Search over share of B replaced by Ga for a target Poisson's ratio of BN (zinc blende)

The question addressed is at which share of B replaced by Ga the Poisson's ratio of BN (zinc blende) reaches 0.246, within 0.007. This is answered by PBEsol calculations in VASP 6.6.1. For this question, results can be obtained at 0, 25, 50, 75 and 100 % only.

A first run was made at 100 %, giving 0.262. The first run used an extreme setting and gave too high a value. The search can therefore proceed in one direction only, and 50 % is selected next. The result is 0.223. The linear estimate based on the last two runs is about 79 %. Since 75 % is the nearest available setting, it was chosen, giving 0.244. The value is accepted, since it falls within the tolerance of the target. The search ends after three runs.